This report covers a search among 14 crystals of space group Fmm2 for a formation energy of −0.4924 eV/atom within 0.0500 eV/atom. Each candidate is calculated separately with PBE in the unnamed code.

The volume per atom of each candidate is known from earlier calculations and is listed below.

```
candidate        volume per atom (Å³)
Cs2HgPdI3Cl3                   39.312
Co3Ni2CuRh2                    12.056
Ta2V2C3N                       10.342
Co2Ni2Si7Sn                    13.983
MgZnCd4PdPt                    18.348
Cu3W4                          14.580
AlCo2Ni2Si7                    13.229
Mn2Fe2Ni                       11.266
V4Co2Ni2Si3Ge                  13.661
CoNi2Cu3Rh2                    12.263
Al12Ni2Rh6IrRu3                13.323
Cs2SnI3Br2Cl                   43.942
ZnCd3Te2Se2                    31.147
CoNiCu                         11.370
```

Guiding rule, from earlier results for crystals of space group Fmm2: the volume per atom and the formation energy mostly move in opposite directions, so a larger volume per atom points to a lower formation energy.

1. Starting with Mn2Fe2Ni, the calculated formation energy is 0.0679 eV/atom.
2. Above target. The next candidate, MgZnCd4PdPt, has a larger volume per atom of 18.348 Å³ and returns −0.2317 eV/atom.
3. This is too high, so a crystal with a larger volume per atom is next: Cs2HgPdI3Cl3, with 39.312 Å³. It gives −1.0566 eV/atom.
4. The result is too low. ZnCd3Te2Se2, with a smaller volume per atom (31.147 Å³), follows and gives −0.5363 eV/atom.

The value agrees with −0.4924 eV/atom within tolerance, which identifies this crystal as the one being searched for.